## Search over pressure for a chosen lattice parameter c of GaB3P2N2 (Amm2)

Target for GaB3P2N2 (Amm2): a lattice parameter c of 8.756 Å, within 0.004 Å. I vary the pressure and calculate each setting with LDA in VASP. My calculations are restricted to 0, 1.5, 3 and 4.5 GPa, so the answer has to come from those runs.

At 4.5 GPa the first run gives 8.710 Å. Pressure usually shortens the lattice parameters. With the current value too low, that points me to 1.5 GPa, and the run there gives 8.745 Å.

The linear estimate from the last two runs is about 0.6 GPa. Nearest setting available: 0 GPa. Result: 8.764 Å. No setting reaches 8.756 Å within the tolerance. The neighbouring settings 0 GPa and 1.5 GPa give results on either side of it, but neither is close enough. The closest is 0 GPa, at 8.764 Å. A straight line between the two results reaches 8.756 Å at about 0.6 GPa.